A screen of crystals of space group P1 that contain oxygen for a desired band gap

The question addressed here is which of 14 crystals of space group P1 that contain oxygen has a band gap of 4.32 eV, within 0.20 eV. The band gap is calculated with PBE in VASP for one candidate at a time.

The table below lists the candidates together with their mean atomic mass, which is already known.

```json
[
  {"candidate": "Sc3In5N4O4", "mean atomic mass (u)": 51.81},
  {"candidate": "Be4Cd4Te5O3", "mean atomic mass (u)": 73.23},
  {"candidate": "Bi3O", "mean atomic mass (u)": 160.73},
  {"candidate": "Ga2O3", "mean atomic mass (u)": 37.49},
  {"candidate": "Al2O3", "mean atomic mass (u)": 20.39},
  {"candidate": "Zn3In4O", "mean atomic mass (u)": 83.93},
  {"candidate": "ZrTiAl2O7", "mean atomic mass (u)": 27.73},
  {"candidate": "NaLaMnMoO6", "mean atomic mass (u)": 40.88},
  {"candidate": "AlSbO3", "mean atomic mass (u)": 39.35},
  {"candidate": "In8O11", "mean atomic mass (u)": 57.61},
  {"candidate": "HfSi3O8", "mean atomic mass (u)": 32.56},
  {"candidate": "AlGa3O6", "mean atomic mass (u)": 33.21},
  {"candidate": "H22C6O5", "mean atomic mass (u)": 5.28},
  {"candidate": "SnPb2O3", "mean atomic mass (u)": 96.85}
]
```

For crystals of space group P1 that contain oxygen, earlier results indicate that a higher mean atomic mass mostly comes with a smaller band gap. This relation is used to direct the search.

The search begins with ZrTiAl2O7, whose band gap comes out as 2.14 eV. This falls short of the target, and the search therefore turns to a crystal with a lower mean atomic mass, namely H22C6O5 (5.28 u). Its result is 4.64 eV. Drawing a straight line through the two most recent results places the target near a mean atomic mass of 8.15 u, so Al2O3, the closest of those left at 20.39 u, is calculated next and yields 3.31 eV. Across the three runs carried out, no crystal met the requirement. The guiding rule and the values already obtained indicate that the desired mean atomic mass should lie between 5.28 u and 20.39 u, and because none of the untried candidates falls inside these bounds, the search was brought to an end. The nearest value was found for H22C6O5, namely 4.64 eV.